To find the pressure at which Al2SbP (R3m) has a minimum direct gap of 0.374 eV within 0.004 eV, runs at several settings are calculated with RPBE in VASP 6.6.1. Calculations are available only at 0, 0.5, 1 and 2 GPa.

Starting at 0 GPa, the result is 0.353 eV.

The search began at the end of the range of settings, where the result came out too low. This leaves settings on one side only. With 0.5 GPa the calculation gives 0.376 eV.

This meets the target of 0.374 eV within the tolerance, which ends the search.

To hit exactly 0.374 eV, interpolation between the runs suggests a setting of about 0.457 GPa.